For ZnTe (zinc blende), I searched for the strain along [111] under uniaxial stress that gives a density of 5.63 g/cm³ within 0.01 g/cm³, using PBE+D3 in VASP 6.6.1. The setting can only take the values 0, +1, +2 and +3 %.

The initial calculation at +2 % gives 5.57 g/cm³. The value so far is too low. Since stretching a crystal usually lowers its density, the next setting to try is 0 %, which gives 5.63 g/cm³. That is within the tolerance of the target, so the search stops here after two runs.